## Effect of strain along [100] under uniaxial stress on the band gap of K2TaNbO6 (P4/mmm)

Target: a band gap of 2.876 eV for K2TaNbO6 (P4/mmm), within 0.007 eV. Setting varied: strain along [100] under uniaxial stress. Method: HSE06 in the unnamed plane-wave code. The crystal structures were relaxed with LDA before these calculations. Values are available at 0, +1.5, +3 and +4.5 %. Other settings have no entries.

At +1.5 %, the first run gives 2.923 eV. This is above the target, and the direction is not yet known. The next run is at 0 % and gives 2.966 eV. Drawing a straight line through the last two results puts the target near +3.1 %. The closest setting we can use is +3 %. The result is 2.877 eV. This is within the tolerance. The search ends here.